The task is to find the pressure at which the density of Cr3Si (Pm-3n) reaches 7.08 g/cm³, within 0.02 g/cm³. SevenNet-0 calculations in SevenNet provide the answer. The setup permits calculations at 0, 4, 8 and 16 GPa and at no other settings.

The search begins at 0 GPa, which gives 6.63 g/cm³.

The current result is too low, and pressure raises the density. The search therefore tries 8 GPa next and obtains 6.87 g/cm³.

The linear estimate from the last two runs puts the target near 15.0 GPa. We run the closest setting, 16 GPa, and get 7.08 g/cm³.

That meets the target of 7.08 g/cm³ within the tolerance, and the search stops.